The maximum zone-centre phonon frequency without LO shift of crystals that contain germanium: a targeted search

The question addressed here is which of 16 crystals that contain germanium has a maximum zone-centre phonon frequency without LO shift of 255.69 cm⁻¹, within 20.00 cm⁻¹. The maximum zone-centre phonon frequency without LO shift is calculated with PET-OMat-S in UPET, one candidate at a time. Values of the volume per atom, known from earlier calculations, are tabulated below for all candidates.

<table>
<tr><th>candidate</th><th>structure</th><th>volume per atom (Å³)</th></tr>
<tr><td>PtIr3Si3Ge</td><td>Pm</td><td>15.113</td></tr>
<tr><td>Cs3NbAl2Ge3</td><td>P-62m</td><td>35.117</td></tr>
<tr><td>Ru2SiGe</td><td>P2_1</td><td>13.955</td></tr>
<tr><td>KSrAl7Ge</td><td>P4mm</td><td>22.496</td></tr>
<tr><td>Ir4Si3Ge</td><td>Pm</td><td>14.935</td></tr>
<tr><td>Hf2SiGeO8</td><td>P-4m2</td><td>24.469</td></tr>
<tr><td>Ta3GeS4O</td><td>P-6m2</td><td>19.181</td></tr>
<tr><td>Pt2Ir2Si3Ge</td><td>Pm</td><td>15.283</td></tr>
<tr><td>Li2MoGeO6</td><td>R-3</td><td>9.766</td></tr>
<tr><td>Zr3Ti2Ge3</td><td>P6_3/mcm</td><td>18.265</td></tr>
<tr><td>Si3GeC2</td><td>P6_3mc</td><td>13.157</td></tr>
<tr><td>Co2GeP</td><td>P-6m2</td><td>12.829</td></tr>
<tr><td>Ge7Sn5</td><td>R3</td><td>28.960</td></tr>
<tr><td>Zr3Ge3N8</td><td>R-3m</td><td>12.197</td></tr>
<tr><td>TaNbGeO6</td><td>P4_2nm</td><td>12.777</td></tr>
<tr><td>CaCuGeSe3</td><td>P-6</td><td>23.996</td></tr>
</table>

The choice is guided by earlier results for crystals that contain germanium, in which those with a larger volume per atom mostly have a lower maximum zone-centre phonon frequency without LO shift.

1. A first calculation for Ru2SiGe yields 409.06 cm⁻¹.
2. The result lies above the target. Moving to a larger volume per atom, the next candidate is Ta3GeS4O, at 19.181 Å³, and it gives 652.56 cm⁻¹.
3. Against the rule of thumb, Ta3GeS4O lies further from the target than the previous candidate. The volume per atom alone therefore does not determine the result, and the search proceeds. Since the value is too high, a candidate with a larger volume per atom follows, namely Ge7Sn5 with 28.960 Å³. The calculation gives 242.43 cm⁻¹.

This crystal is the one looked for, and no further candidates need to be examined.